Here is a search problem. Which of these 12 crystals that contain tantalum has a minimum direct gap of 3.735 eV to within 0.100 eV? We answer it with VASP at the PBE level, one candidate after another. From earlier calculations we already know the mean nearest-neighbour distance of every candidate:

\begin{tabular}{lr}
\hline
candidate & mean nearest-neighbour distance (Å) \\
\hline
TaAlO4 (P2/c) & 1.92 \\
LaTaPb2O6 (Amm2) & 2.09 \\
TaNbN2 (Imm2) & 2.23 \\
Na2TaNbO6 (P4mm) & 2.07 \\
Ta3B3N8 (Pm) & 1.70 \\
Lu2TaNbO8 (P2) & 1.97 \\
Ba2TaAsO6 (Fm-3m) & 2.21 \\
Li2TaNbO6 (R-3) & 2.00 \\
TaCu3S4 (P-43m) & 2.34 \\
TaInSn2O6 (P4/mmm) & 2.17 \\
KTa2HO6 (R3) & 1.88 \\
TaNbSe5 (Pmn2\_1) & 2.40 \\
\hline
\end{tabular}

Among crystals that contain tantalum, a larger mean nearest-neighbour distance has mostly gone with a smaller minimum direct gap in earlier results, which tells us where to look. First up is Ba2TaAsO6, with a result of 2.368 eV. Being below the target, the result points to a smaller mean nearest-neighbour distance. For Lu2TaNbO8 (mean nearest-neighbour distance 1.97 Å), the calculation gave 3.778 eV. The result is close enough, so the search can stop here with this crystal.